Which of these 13 crystals that contain arsenic reaches a band gap of 0.41 eV, within 0.05 eV? Candidates are calculated singly with RPBE in SIESTA 5.4.2. Before these calculations, the crystal structures were relaxed with PBE.

Known beforehand is the mean atomic mass of every candidate:

<table>
<tr><th>candidate</th><th>structure</th><th>mean atomic mass (u)</th></tr>
<tr><td>KMgAs</td><td>P4/nmm</td><td>46.11</td></tr>
<tr><td>CrCuAsI</td><td>R3m</td><td>79.34</td></tr>
<tr><td>Mn2CuAuAs2</td><td>P-4m2</td><td>86.71</td></tr>
<tr><td>AlIn4As5</td><td>R3m</td><td>86.09</td></tr>
<tr><td>TaAs2</td><td>P6_222</td><td>110.26</td></tr>
<tr><td>AlInSbAs</td><td>Pmm2</td><td>84.62</td></tr>
<tr><td>In5As2P2N</td><td>R3m</td><td>79.99</td></tr>
<tr><td>Ga2AsP</td><td>R3m</td><td>61.34</td></tr>
<tr><td>Y4AsClO4</td><td>C2/m</td><td>53.00</td></tr>
<tr><td>Al2Ga4As3P3</td><td>P3m1</td><td>54.21</td></tr>
<tr><td>Al4In2Sb4AsP</td><td>P3m1</td><td>77.54</td></tr>
<tr><td>CrCuAsBr</td><td>R3m</td><td>67.59</td></tr>
<tr><td>NbAsO5</td><td>P4/nmm</td><td>35.40</td></tr>
</table>

Use the trend found earlier for crystals that contain arsenic: a higher mean atomic mass mostly means a smaller band gap.

The first candidate is Mn2CuAuAs2, with a band gap of 0.00 eV. Since the value is too low, Al4In2Sb4AsP follows, its mean atomic mass being lower at 77.54 u. It yields 0.00 eV. To bring the value up, we choose a lower mean atomic mass. CrCuAsBr has 67.59 u and gives 0.43 eV. The search ends here: this crystal is the one sought, after three runs.